Matching a target transverse speed of sound among crystals that contain indium

Which of 13 crystals that contain indium has a transverse speed of sound of 2.126 km/s, within 0.070 km/s? The transverse speed of sound is calculated with PET-OMat-S in UPET, one candidate at a time.

Each candidate's mean nearest-neighbour distance is available from earlier work, summarised here:

```
candidate           mean nearest-neighbour distance (Å)
AlInCoNi (I4/mmm)                                 2.604
Al3GaIn2Sb5As (Cm)                                2.658
TmInFe2 (Heusler)                                 2.817
In6Sb5As (P-4m2)                                  2.831
Al4GaInAs6 (C222)                                 2.500
In3AsP2 (C222_1)                                  2.599
AlGaInSb3 (Cm)                                    2.721
Ga3InP4 (P3m1)                                    2.408
In2SbP (C222)                                     2.840
ScAl3In2N6 (Cm)                                   1.980
Al5InAs4P2 (Pmm2)                                 2.458
AlIn2Sb2N (P3m1)                                  2.404
In8CoCuPd2 (P422)                                 2.775
```

In earlier results for crystals that contain indium, a lower transverse speed of sound mostly came with a larger mean nearest-neighbour distance, so the mean nearest-neighbour distance serves as a guide.

1. We start with In3AsP2. Its transverse speed of sound comes out at 2.477 km/s.
2. That is too high, so a crystal with a larger mean nearest-neighbour distance is next: AlGaInSb3, whose mean nearest-neighbour distance is 2.721 Å. It gives 2.160 km/s.

This crystal meets the target, so the search is done.